This search looks among 10 crystals that contain nitrogen for a band gap of 3.3 eV, within 0.2 eV, calculating one candidate at a time with PBE+D4 in the unnamed plane-wave code. Known values of mean atomic mass for all candidates are as follows.

| candidate | structure | mean atomic mass (u) |
|---|---|---|
| AlN | zinc blende | 20 |
| BN | wurtzite | 12 |
| Lu2BiN2 | I4/mmm | 117 |
| Ca2ZnN2 | I4/mmm | 35 |
| BN | P6_3/mmc | 12 |
| Ge3N4 | P6_3/m | 39 |
| BN | rock salt | 12 |
| Ge3N4 | Fd-3m | 39 |
| BN | zinc blende | 12 |
| VN | rock salt | 32 |

In earlier results for crystals that contain nitrogen, crystals with a higher mean atomic mass mostly show a smaller band gap, and the candidates are chosen accordingly. The first candidate is BN (wurtzite), with a band gap of 5.2 eV. Since the result is too high, Ge3N4 (P6_3/m) is chosen for its higher mean atomic mass (39 u). It gives 2.0 eV. From a linear estimate through the last two results, the target lies near a mean atomic mass of 28 u. The closest remaining candidate is VN, at 32 u, giving 0.0 eV. The result for VN moved away from the target, against the rule of thumb, so mean atomic mass is not all that counts. The search goes on. AlN follows, as its mean atomic mass of 20 u is lower and the last result was too low. The result is 3.3 eV. Here the result falls within the tolerance, identifying this crystal as the one looked for.